# Search over the biaxial strain in the (100) plane for a target in-plane stress of CoNi2Cu6Pt3 (Pmm2)

We searched for the biaxial strain in the (100) plane that brought the in-plane stress of CoNi2Cu6Pt3 (Pmm2) to 2.43 GPa, within 0.60 GPa, using EAM calculations performed with LAMMPS 22 Jul 2025. The grid of settings comprised -2.4, -1.2, +1.2 and +2.4 % only.

The initial setting was -2.4 %, giving -5.82 GPa. The value obtained so far was too low. Since more stretching needs more tensile stress, the next run used -1.2 %, which gave -2.99 GPa. The straight line through the previous two runs crossed the target at about +1.1 %. At +1.2 %, the setting nearest to this, the value was 2.83 GPa. This agreed with the target of 2.43 GPa within the tolerance, and no more runs were needed after three runs.